At which strain along [111] under uniaxial stress does the transverse strain of CaSn3 (Cu3Au type) come to -0.30 %, within 0.07 %? This is determined here by calculations with PET-OMat-S, carried out in UPET. Only the settings -2.4, -1.2, +1.2 and +2.4 % were available for the runs.

At -2.4 %, the first calculation gives a value of 0.76 %. At this point the result is too high. It is known that a crystal that is stretched in one direction usually shrinks across it. This points the search toward -1.2 %, where the value is 0.37 %. A linear estimate from the last two results places the target near +0.9 %, so the next run is at +1.2 %, the closest available setting. It yields -0.34 %. This meets the target of -0.30 % within the tolerance, so the search stops after three runs.